## Finding the biaxial strain in the (010) plane that gives HfTiV2O8 (Cmm2) the volume per atom we want

We want the biaxial strain in the (010) plane at which the volume per atom of HfTiV2O8 (Cmm2) reaches 11.36 Å³, within 0.04 Å³, and we find it with PET-OMat-S calculations in UPET 0.3.1. Here the calculations cover -2, -1, 0, +1 and +2 % and no other settings.

We start at 0 % and get 10.99 Å³. Right now we are too low. Here the physics helps: stretching a crystal usually gives it more volume. That points us to +1 %, which gives 11.17 Å³.

If we draw a straight line through the last two points, it reaches the target near +2.1 %. We run the closest available setting, +2 %, and get 11.35 Å³. At +2 % we get 11.35 Å³, which meets the target of 11.36 Å³, after three runs in all.